The elastic constant C11 was to come to 207 GPa, within 8 GPa, for one of 13 crystals with the cubic Laves structure. The candidates were calculated singly with r2SCAN in the unnamed code. Earlier calculations had already given the mean nearest-neighbour distance of every candidate. These values are listed below.

| candidate | mean nearest-neighbour distance (Å) |
|---|---|
| ThIr2 | 2.8696 |
| YAl2 | 2.9364 |
| ThRu2 | 2.8544 |
| SrAl2 | 3.0901 |
| ZrZn2 | 2.7443 |
| ThCo2 | 2.6818 |
| LaPt2 | 2.9252 |
| ThOs2 | 2.8767 |
| CaAl2 | 2.9855 |
| LaMg2 | 3.2880 |
| BaAl2 | 3.1816 |
| LuNi2 | 2.6184 |
| TaNb2 | 2.8524 |

Earlier results for crystals with the cubic Laves structure showed that those with a larger mean nearest-neighbour distance mostly had a lower elastic constant C11. This guided the choice of candidates. The calculation for CaAl2, taken first, gave 122 GPa. The result was too low. Next came ZrZn2, with a smaller mean nearest-neighbour distance of 2.7443 Å, which gave 192 GPa. Drawing a straight line through the last two results gave a mean nearest-neighbour distance of about 2.6926 Å. ThCo2, at 2.6818 Å, was closest among those left and gave 195 GPa. This was too low, so a crystal with a smaller mean nearest-neighbour distance came next: LuNi2, whose mean nearest-neighbour distance was 2.6184 Å. It gave 202 GPa. That result was within the tolerance, and the search among the crystals ended with this one.